Finding the pressure that gives Ti2NbVO8 (C2/m) a target lattice parameter b

You vary the pressure for Ti2NbVO8 (C2/m) until its lattice parameter b comes to 6.029 Å within 0.002 Å. The calculations run in the chgnet package with CHGNet 0.3.0. Only the settings 0, 1.5, 3 and 6 GPa are available for runs.

Run one uses 0 GPa and returns 6.045 Å.

The current value is too high. From physics we know that pressure usually shortens the lattice parameters, so 1.5 GPa is the sensible next choice. It yields 6.036 Å.

From a linear estimate, the target lies at about 2.7 GPa. You run the nearest setting, 3 GPa, which gives 6.030 Å.

With this result the search is complete.